**PdSe2 (Pa-3): volume per atom against share of Se replaced by Te**

At which share of Se replaced by Te does the volume per atom of PdSe2 (Pa-3) reach 23.6 Å³, within 0.2 Å³? Calculations with PBEsol in the unnamed code answer this. The runs are limited to 0, 25, 50, 87.5 and 100 %.

The first run, at 0 %, gives 19.4 Å³. The first run sat at the edge of the available settings. Its value came out too low. All remaining candidates lie on one side, and 50 % is next. It yields 21.4 Å³. Not far enough yet. Continuing in the same direction to 87.5 % gives 23.1 Å³. A straight line through the last two runs reaches the target at about 99 %. The nearest available setting is 100 %. It gives 23.7 Å³. This is within the tolerance of the target, 23.6 Å³. The search ends here, after four runs.

Here are the runs described above, listed in the order made.

```
share replaced (%),volume per atom (Å³)
0,19.4
50,21.4
87.5,23.1
100,23.7
```